The goal was to find, among 11 crystals that contain magnesium, a crystal with a band gap of 1.38 eV, give or take 0.20 eV. Candidates were calculated one by one with G0W0@PBEsol in VASP 6.6.1. Before these calculations, the crystal structures had been relaxed with PBE.

The table gives the mean atomic mass of each candidate, known in advance.

```
candidate  structure  mean atomic mass (u)
Mg3ZnO4         P3m1                    25
MgZn2CdO4         Pm                    41
Mg2SO         P4/mmm                    24
Mg2SiGeO6         R3                    25
Mg2HfSiO6         R3                    35
MgSiO3           R3c                    20
Mg2ZnO3         Immm                    27
BaMg2Sb2       P-3m1                    86
MgZnO2        Pmc2_1                    30
MgSiO3           R-3                    20
Mg3HgS4         P3m1                    50
```

For crystals that contain magnesium, earlier results suggested that a higher mean atomic mass usually meant a smaller band gap, so the search followed that lead.

1. The calculation for Mg2SiGeO6, the first candidate, gave 6.88 eV.
2. The value was too high, pointing to a higher mean atomic mass. The next candidate, Mg3HgS4 with 50 u, gave 2.04 eV.
3. That was too high, so the next candidate had a higher mean atomic mass: BaMg2Sb2, with 86 u. It gave 1.44 eV.

This was the crystal in question, since its value lay within the tolerance of the target.